The task is to find the biaxial strain in the (001) plane that gives Zr2NbO6 (Immm) a volume per atom of 10.88 Å³. The result may differ from the target by 0.01 Å³. Each run uses LAK in VASP 6.6.1. Runs can be carried out at -2.4, -1.6, -0.8 and 0 % and at no other settings.

The first setting tried is 0 %. The calculation gives 11.17 Å³. The last value was too high. It is known that stretching a crystal usually gives it more volume. We therefore try −0.8 %. With this setting the result is 11.08 Å³.

The last two runs define a straight line. That line meets the target at about −2.58 %. The next run is at the nearest available setting, −2.4 %, and gives 10.89 Å³. The result falls inside the tolerance. The search is complete.